## The band gap of crystals of space group Pm that contain nitrogen: a search for a target value

The task is to find a crystal with a band gap of 3.3 eV among 14 crystals of space group Pm that contain nitrogen. A result within 0.2 eV counts. We run LAK in VASP, one candidate at a time. All structures had already been relaxed with PBE. The calculations here used those structures.

To guide the choice, we use the mean atomic mass. It is known for all candidates, as listed below.

```
candidate    mean atomic mass (u)
HfSi3GeSnN8                 40.44
Al4SbAs2N                   49.19
AlIn3N4                     53.43
Si5GeP4N4                   28.07
Hf5GeN8                     76.94
GaIn3N4                     58.78
ZrHf3Ti2N6                  67.21
V3Sb3N8                     45.01
Sc3GaN4                     32.58
GaAl3N4                     25.84
ZrSi5N8                     24.55
Al2GaBN4                    23.82
Al2BAsN4                    24.47
YAl2BN4                     26.21
```

Here a rule from crystals of space group Pm that contain nitrogen helps. As the mean atomic mass goes up, the band gap mostly goes down in these crystals. We choose accordingly. First up: Si5GeP4N4. We get a band gap of 0.0 eV. With the result below the target, the search moved to Al2GaBN4, whose mean atomic mass is lower at 23.82 u, and obtained 4.5 eV. From a straight line through the last two results, we expect the target near a mean atomic mass of 24.95 u. Among those left, ZrSi5N8 is nearest, with 24.55 u. There we get 3.3 eV. This crystal meets the target, 3.3 eV, and we stop after three runs.